For SnC (R3m), we want the biaxial strain in the (0001) plane at which its mean nearest-neighbour distance equals 2.2007 Å within 0.0020 Å. Runs with PBE in the unnamed plane-wave code settle this. Only the settings -1.5, -0.75, 0, +0.75 and +1.5 % were available for the calculations.

We start at -1.5 %, which gives 2.1788 Å.
The value so far is too low. Since stretching a crystal usually moves its atoms apart, the next setting should lie on the side that corrects this, so we try -0.75 %, which gives 2.1897 Å.
Drawing a straight line through the last two results, we expect the target at about +0.01 %. The nearest setting we can use is 0 %. It gives 2.2009 Å.
With this result inside the tolerance, we can stop the search.